A wanted formation energy for In4SbAs3 (Pmm2): finding the right share of As replaced by N

At which share of As replaced by N does the formation energy of In4SbAs3 (Pmm2) come to -0.196 eV/atom, within 0.020 eV/atom? This is found out here by a series of calculations with PBE, carried out in Quantum ESPRESSO 7.5. Runs are restricted to a fixed set of settings, namely 0, 33.3, 66.7 and 100 %.

To begin with, a calculation is made at 100 %. It gives 0.229 eV/atom. The first run was made at an end of the range, and the value obtained was too high. Only the settings on one side therefore remain, so 33.3 % is tried next. It gives 0.011 eV/atom. The direction of the last step was correct, but a larger change is needed. The calculation is therefore repeated at 0 %, and -0.202 eV/atom is found. The required accuracy has been reached, and the search is finished with three runs. For exactly -0.196 eV/atom, a setting of about 0.9 % would be needed, if the runs are interpolated.